A target mean nearest-neighbour distance among crystals of space group P6_3/mmc that contain carbon

The task: find one of 10 crystals of space group P6_3/mmc that contain carbon whose mean nearest-neighbour distance is 1.545 Å, within 0.020 Å. We calculate candidates one by one with r2SCAN in VASP.

Each candidate comes with a known mean atomic mass, listed below.

```
candidate  mean atomic mass (u)
V2InC                     57.18
Zr2TlC                    99.71
V2AlC                     35.22
C                         12.01
V2GaC                     45.90
AlC                       19.50
Ta2Al3C4                  54.54
Ta2PC                    101.22
YAl3C3                    29.41
Zr2AlC                    55.36
```

Among crystals of space group P6_3/mmc that contain carbon, a higher mean atomic mass mostly goes with a larger mean nearest-neighbour distance, as earlier results show. This guides our next pick. First we calculate V2GaC. We get 2.182 Å. This is too high. So we pick a crystal with a lower mean atomic mass: C, with 12.01 u. It gives 1.538 Å. This is the crystal we are looking for, so the search ends.